To find a minimum direct gap of 0.81 eV within 0.10 eV among 15 crystals that contain nitrogen, the candidates are calculated one by one with r2SCAN in VASP. The structures were taken from an earlier relaxation with PBEsol. The mean atomic mass of each candidate is already known and is listed below.

```
candidate	structure	mean atomic mass (u)
Sn3N4	Fd-3m	58.88
AlN	rock salt	20.49
B4As2PN	P-42m	29.76
Sc6AlInN8	P-42m	32.72
Sc2GaIn2N5	R3m	45.93
LiH2N	I-4	5.74
GaInN2	P-4m2	53.14
ZrSiGeN4	Pm	35.42
ScAlInN3	P3m1	38.13
TiZnIn2N4	P-6m2	49.86
AlGaIn2N4	P3m1	47.80
Si3N4	Fd-3m	20.04
Y2Sc3BN6	P3m1	33.96
YScAl2N4	P2/m	30.48
Al2In5N7	C2	51.87
```

Among crystals that contain nitrogen, a higher mean atomic mass mostly goes with a smaller value of minimum direct gap, according to earlier results. The search makes use of this.

For Si3N4, the first candidate, the calculation gives 4.03 eV.

This result is too high, so the next candidate has a higher mean atomic mass: AlGaIn2N4, with 47.80 u. It gives 0.83 eV.

This crystal fulfils the condition, which concludes the search.